### Reaching a target mean nearest-neighbour distance in VTeSe (single layer) through the biaxial strain in its plane

Runs with SevenNet-l3i5 in SevenNet were used to locate the biaxial strain in its plane at which the mean nearest-neighbour distance of VTeSe (single layer) equals 2.5423 Å to within 0.0005 Å. The set of possible settings is fixed: -1, -0.5, 0, +0.5 and +1 %.

Starting at 0 %, the result is 2.5445 Å. So far the value is too high. The next setting follows from the fact that stretching a crystal usually moves its atoms apart, which points to -1 %. Its result is 2.5398 Å. The straight line through the two most recent points crosses the target at about -0.47 %. Running at -0.5 %, the nearest option, gives 2.5420 Å. That result is within the tolerance of the target, which ends the search.

Below is each run in turn, in the same order as in the text above.

```
strain (%)  mean nearest-neighbour distance (Å)
0                                        2.5445
-1                                       2.5398
-0.5                                     2.5420
```